Searching for a wanted net spin moment per atom across crystals of space group Cmmm

Here we search among 15 crystals of space group Cmmm for a net spin moment per atom of 1.307 μB. A result within 0.070 μB counts as a match. We calculate the candidates one after another with PBEsol in VASP.

The following table gives one value per candidate: its density of states near the Fermi level, as found in earlier calculations.

| candidate | DOS within 0.2 eV of the Fermi level (states/eV per atom) |
|---|---|
| Co3Si2Ge | 0.8 |
| MnNi2Pt | 0.9 |
| TiVO4 | 0.5 |
| HfVSe4 | 0.6 |
| Co3Ir | 1.4 |
| Mn2FePd3 | 0.9 |
| CoPb3S4 | 0.5 |
| Li2FeCl4 | 0.6 |
| Fe4Co5Pt | 1.0 |
| HfTi2CrN4 | 0.4 |
| FeNiF4 | 0.6 |
| VSnS4 | 0.4 |
| CrSiO4 | 0.3 |
| MnW | 0.9 |
| MnPd7 | 1.5 |

Let us use what is already known about crystals of space group Cmmm. For these crystals, earlier results show that a higher density of states near the Fermi level mostly comes with a larger net spin moment per atom, and this helps us decide which candidate to try. We start with CoPb3S4, whose net spin moment per atom comes out as 0.340 μB. Too low, so next comes Fe4Co5Pt with a higher density of states near the Fermi level of 1.0 states/eV per atom, giving 1.929 μB. If we draw a straight line through the last two results, it reaches the target at a density of states near the Fermi level of roughly 0.8 states/eV per atom. The closest remaining candidate is Co3Si2Ge (0.8 states/eV per atom), which gives 0.253 μB. Too low. So the next pick has a higher density of states near the Fermi level. MnNi2Pt, with 0.9 states/eV per atom, gives 1.261 μB. This time the result is 1.261 μB for MnNi2Pt, and that meets the target. In total we needed four runs.